Which of the films with (100) faces has the wanted electron affinity

Target: an electron affinity of 2.1 eV, within 0.1 eV. Candidates: 11 films with (100) faces. Each is calculated in turn with LDA in CP2K. Structures were relaxed with PBEsol before these calculations.

Earlier calculations give the band gap of each candidate:

| candidate | crystal structure | film | band gap (eV) |
|---|---|---|---|
| Ga3Bi2P(100) | Imm2 | 8.5 Å | 0.6 |
| GaAlN2(100) | Pmn2_1 | 6.3 Å | 2.3 |
| Te8Se(100) | C2 | 14.8 Å | 0.5 |
| Zn2GaPN4(100) | I-4 | 4.5 Å | 0.7 |
| KLaTi2O6(100) | I-42m | 8.2 Å | 2.3 |
| Ag5Br2Cl3(100) | Immm | 3.9 Å | 2.2 |
| Zr3Se2O4(100) | – | 8 Å, Se at the surface | 0.5 |
| ZrO2(100) | P4_2/nmc | 3.6 Å | 3.5 |
| Si2GeC(100) | Pmn2_1 | 6.8 Å | 0.3 |
| Al2GaAs3(100) | I-4m2 | 4.0 Å | 1.8 |
| KLaTiO4(100) | P4/nmm | 3.8 Å | 3.6 |

For films with (100) faces, earlier results indicate that the electron affinity is mostly smaller where the band gap is larger. The search uses this to decide which candidate to try. Run 1 is Ga3Bi2P(100). Its electron affinity comes out as 4.1 eV. This is too high. The next candidate is ZrO2(100), whose band gap is larger, at 3.5 eV. It gives 3.1 eV. Above the target. A larger band gap is needed, so KLaTiO4(100) comes next, with 3.6 eV. Its result is 2.1 eV. This crystal meets the target. Done.